### The biaxial strain in the (0001) plane at which ZnCdTeSe (P3m1) reaches a target in-plane stress

The question here is which biaxial strain in the (0001) plane gives ZnCdTeSe (P3m1) an in-plane stress of -0.5 GPa, to within 0.1 GPa. Calculations with Stillinger-Weber, run in LAMMPS, are used to answer it. Calculations are available only at the following settings: -1, -0.5, +0.5 and +1 %.

The first run, at -1 %, gives -1.0 GPa. So far the result is too low. It is known that more stretching needs more tensile stress. The search therefore continues with +0.5 %, and the calculation returns 0.5 GPa.

From the last two results a linear estimate of -0.50 % follows. The nearest available setting to this is -0.5 %, which gives -0.5 GPa. That is within the tolerance, and no further run is needed.